At which biaxial strain in the (0001) plane does the mean nearest-neighbour distance of WMoTe4 (P-3m1) come to 2.7398 Å, within 0.0010 Å? Calculations with rev-vdW-DF2 in VASP 6.6.1 are used to answer this. Only the settings -1, 0, +1 and +2 % were available for the runs.

Starting at 0 %, the calculation gives 2.7340 Å. It is known that stretching a crystal usually moves its atoms apart. With the current value too low, this points to +1 %, and the result there is 2.7404 Å. That result lies close enough to 2.7398 Å, so no further run is needed. Interpolation between the runs puts the setting for exactly 2.7398 Å at about +0.91 %.